ZrTiGe2 (Amm2): adjusting biaxial strain in the (001) plane to obtain a required in-plane stress

For ZrTiGe2 (Amm2), the question is which biaxial strain in the (001) plane yields an in-plane stress of 3.924 GPa, within 0.500 GPa. The answer is sought through LDA calculations performed with GPAW. The runs were restricted to -2, -1, +1 and +2 %, and no other settings can be evaluated.

The search begins at +1 %, which gives 2.327 GPa. At this stage the result is too low. It is known that more stretching needs more tensile stress. The search therefore moves to +2 %, where the value is 4.216 GPa.

With this result inside the tolerance, the search stops. An interpolation between the runs places the exact value of 3.924 GPa at approximately +1.85 %.